The question is at which share of Si replaced by Sn the density of SiC (zinc blende) reaches 6.1 g/cm³, within 0.2 g/cm³. It is answered by PBE calculations in VASP. Runs can be performed at the following settings only: 0, 25, 50, 75 and 100 %.

At 100 %, a value of 6.6 g/cm³ is found in the first run.

Too high a value was returned by the first run, made at an extreme setting. This left settings on a single side, of which 75 % was taken next. It gave 6.1 g/cm³.

The result lies close enough to the target, and no further runs are needed. In total, two runs were made.